The question was which of 15 crystals of space group P3m1 that contain sulfur has a band gap of 2.681 eV, within 0.070 eV. The band gap had to be calculated with WC in FLEUR MaX-R8.1 for one candidate at a time. All structures had first been relaxed with r2SCAN, and the calculations were made on those.

The mean atomic mass is already known for every candidate and is listed below:

| candidate | mean atomic mass (u) |
|---|---|
| Mg3HgSe2S2 | 61.95 |
| ZnHgTeS | 106.41 |
| Zn3SeS2 | 56.54 |
| Zn3CdSeS3 | 60.46 |
| Cd5HgS6 | 79.58 |
| ZnPb3Se2S2 | 113.63 |
| ZnCd3Se2S2 | 78.08 |
| AlAgS2 | 49.74 |
| Mg2SeS | 39.91 |
| Zn3HgTe2S2 | 89.51 |
| MgZn3SeS3 | 49.45 |
| Cd3HgTe2S2 | 107.14 |
| CdPbS2 | 95.93 |
| Zn2SeS | 60.45 |
| Zn3HgSeS3 | 71.49 |

For crystals of space group P3m1 that contain sulfur, earlier results indicate that the band gap is mostly smaller where the mean atomic mass is higher. The choice of candidates followed this.

The first candidate was Zn3HgSeS3, for which the band gap came out as 0.699 eV. The result being too low, the next candidate was Mg2SeS, which has a lower mean atomic mass (39.91 u). It gave 2.720 eV. That result identifies the crystal I was looking for, and no further candidates were examined.